The aim is a surface energy of 1.988 J/m² (tolerance 0.020 J/m²) for YB4 (P4/mbm), to be reached by varying the thickness of a film with (100) faces. Calculations use PBE in GPAW. No setting other than 3.5, 7.1, 10.6 and 14.2 Å can be sampled.

The search begins at 10.6 Å, with a result of 2.472 J/m². The value is too high. To learn which way to move, a second run at 3.5 Å is made, giving 1.998 J/m². With 1.998 J/m² at 3.5 Å, the target is reached. In total, two runs were needed.